For NbS (NiAs type), the strain along [1-100] under uniaxial stress is adjusted until the calculated density lies within 0.007 g/cm³ of 6.879 g/cm³. All runs use PBEsol in the unnamed code. Runs can be performed at -3, -1.5, 0, +1.5 and +3 %, and at no other setting.

The search begins at +1.5 %, where the value obtained is 6.825 g/cm³. The setting -1.5 % is chosen next, since the value so far is too low and stretching a crystal usually lowers its density. The calculation at -1.5 % gives 6.894 g/cm³.

The target lies between the results at -1.5 % and +1.5 %, so the next run is at 0 %, between the two. It gives 6.859 g/cm³. Between the neighbouring settings -1.5 % and 0 % the result passes 6.879 g/cm³, yet both results lie outside the tolerance. The best available setting is -1.5 %, giving 6.894 g/cm³. A linear estimate puts the target at roughly -0.9 %.

The table gives every run in order of execution.

| strain (%) | density (g/cm³) |
|---|---|
| 1.5 | 6.825 |
| -1.5 | 6.894 |
| 0 | 6.859 |